The goal here is to find, among 11 crystals that contain boron, one with a density of 2.05 g/cm³, within 0.20 g/cm³. Candidates were calculated one after another with PBE in VASP.

The table below gives the mean atomic mass of each candidate, which is known beforehand.

| candidate | mean atomic mass (u) |
|---|---|
| B3As (P4/mmm) | 26.8 |
| Ho2BN3 (P6mm) | 63.8 |
| Al3B2Sb (P6/mmm) | 37.4 |
| B5P (I-4m2) | 14.2 |
| BF (P6/mmm) | 14.9 |
| MgB2 (cubic Laves) | 15.3 |
| LiBC3 (cubic perovskite) | 10.8 |
| Hf2B3 (P6/mmm) | 77.9 |
| InB5 (F-43m) | 28.1 |
| MgPd3B3 (Pm-3m) | 53.7 |
| RuB5 (Cmmm) | 25.9 |

Earlier data on crystals that contain boron point the way here. Those with a higher mean atomic mass mostly show a higher density.

First in line is Ho2BN3. Its density is 5.40 g/cm³. Too high, so we looked for a lower mean atomic mass. The choice is B3As, whose mean atomic mass is 26.8 u, and the result is 4.58 g/cm³. The result lies above the target. We therefore moved to a lower mean atomic mass and tried LiBC3 (10.8 u), which gives 2.22 g/cm³. That matches the target of 2.05 g/cm³, and the search ends with this crystal.